## Finding the thickness of a film with (100) faces that gives HfSnO4 (Cmmm) a chosen mean nearest-neighbour distance

For HfSnO4 (Cmmm), we search for the thickness of a film with (100) faces that gives a mean nearest-neighbour distance of 2.0330 Å within 0.0020 Å. The calculations use r2SCAN in VASP. The available settings are 6.8, 10.2, 13.5 and 16.9 Å, and no others.

A first calculation at 10.2 Å gives 2.0158 Å. Since the result is too low and one run does not fix the direction, a second run follows at 6.8 Å. It gives 1.9968 Å. The result moves away from the target. A run on the other side, at 13.5 Å, gives 2.0203 Å. This moves toward the target without reaching it, so the next run lies further on, at 16.9 Å. It gives 2.0330 Å. The value falls within the tolerance, and the search concludes here.